The question is which biaxial strain in the (10-10) plane brings the volume per atom of TiVO3 (R3c) to 10.212 Å³, within 0.020 Å³. Calculations with r2SCAN in VASP answer it. The set of possible settings is limited to -2, -1, 0, +1 and +2 %.

First setting: 0 %. Result: 10.274 Å³.

So far the result is too high. Since stretching a crystal usually gives it more volume, the next setting is -2 %. It gave 10.073 Å³.

A straight line through the last two results points to roughly -0.6 %. The next run uses -1 %, the nearest setting. It yields 10.173 Å³.

No available setting hits 10.212 Å³ within the tolerance. The target lies between the results for -1 % and 0 %. The closest is -1 %, with 10.173 Å³. Interpolating linearly between -1 % and 0 % gives about -0.6 %.